## Search among films with (010) faces that contain tin for a target surface energy

Goal: among 14 films with (010) faces that contain tin, a crystal with a surface energy of 0.16 J/m² (within 0.04 J/m²). Each candidate was run singly with SevenNet-0 in SevenNet 0.13.0.

Earlier calculations had given the mean nearest-neighbour distance for every candidate. These values are listed below.

| candidate | crystal structure | film | mean nearest-neighbour distance (Å) |
|---|---|---|---|
| Ni2CuSn(010) | Ama2 | 9.2 Å | 2.50 |
| In2SiSnO7(010) | Cm | 8.9 Å | 1.85 |
| BaAg2SnS4(010) | I222 | 7.1 Å | 2.52 |
| Si2GeSnC2(010) | Cm | 6.9 Å | 1.97 |
| Sn3PbO8(010) | Cmmm | 10.3 Å | 2.07 |
| NiAuSn8(010) | C222 | 11.6 Å | 2.72 |
| Cd2SnO4(010) | Pbam | 10.0 Å | 2.13 |
| Na2ZnSnO4(010) | C2/m | 4.7 Å | 2.06 |
| GeSn2Te2Se(010) | P2_1/m | 4.3 Å | 2.80 |
| Si3Ge3SnC(010) | Cm | 9.6 Å | 2.18 |
| Si4Ge6SnPb(010) | Cm | 6.1 Å | 2.45 |
| HfSnO4(010) | Cmmm | 10.3 Å | 2.04 |
| SnSiO4(010) | Cmmm | 12.9 Å | 1.87 |
| GeSnO4(010) | Cmmm | 6.6 Å | 1.95 |

Earlier results for films with (010) faces that contain tin showed that those with a larger mean nearest-neighbour distance mostly had a lower surface energy. This guided the choice of candidates. Run 1 was on HfSnO4(010). The surface energy came to 1.17 J/m². To bring the value down toward the target, a larger mean nearest-neighbour distance was tried: GeSn2Te2Se(010), at 2.80 Å, which gave 0.11 J/m². A straight line through the last two results put the target at a mean nearest-neighbour distance of about 2.76 Å. Of those left, NiAuSn8(010) came nearest (2.72 Å) and gave 0.15 J/m². The value fell within the tolerance, so the search ended with this crystal.